We look for the biaxial strain in the (001) plane at which Si2GeN4 (P2_1/m) has a density of 4.00 g/cm³. A difference of 0.01 g/cm³ is allowed. The runs use PBEsol in GPAW. The choice is limited to -3.6, -2.4, -1.2 and 0 %. A run at a setting in between is not possible.

The first run, at −1.2 %, gives 3.97 g/cm³.

With the value too low, and knowing that stretching a crystal usually lowers its density, we choose −2.4 %. This run gives 4.04 g/cm³. No setting meets the target. The target of 4.00 g/cm³ lies between the results for −2.4 % and −1.2 %, which are neighbours. Neither result is within the tolerance. The closest is −1.2 %, with 3.97 g/cm³. A straight line between the two results reaches 4.00 g/cm³ at about −1.7 %.